To establish the pressure at which the phonon-limited electron mobility at 300 K of Na2Te (antifluorite) equaled 206.12 cm²/(V s) to within 6.00 cm²/(V s), a series of PBEsol calculations was run in Quantum ESPRESSO 7.5. The mobility also draws on other calculations: HSE06 bands from VASP, and GGA electron–phonon couplings from Quantum ESPRESSO. Only the settings 0, 2, 4 and 6 GPa were available for the calculations.

The starting point was 0 GPa, with a result of 132.87 cm²/(V s).
With the first result too low at an end of the available range, all remaining candidates lay on a single side. 4 GPa was tried next and gave 207.44 cm²/(V s).
This met the target of 206.12 cm²/(V s) within the tolerance, completing the search after two runs.
Interpolated between the runs, the value of 206.12 cm²/(V s) corresponded to a setting of about 3.93 GPa.